The pressure required for HgI (I4/mmm) to have an effective hole mass of 0.41 mₑ, within a tolerance of 0.01 mₑ, is found through a series of r2SCAN+D3(BJ) calculations in VASP 6.6.1. Calculations are available only at the settings 0, 0.5, 1 and 2 GPa.

Starting at 0 GPa, the calculation returns 0.59 mₑ. The value from the first run, made at the end of the available range, is too high. The search accordingly moves to the settings that remain on one side, beginning with 1 GPa, which gives 0.47 mₑ. The value moved toward the target without reaching it, and the search continues further at 2 GPa, which gives 0.41 mₑ. The target of 0.41 mₑ is thereby met within the tolerance, and the search ends after three runs.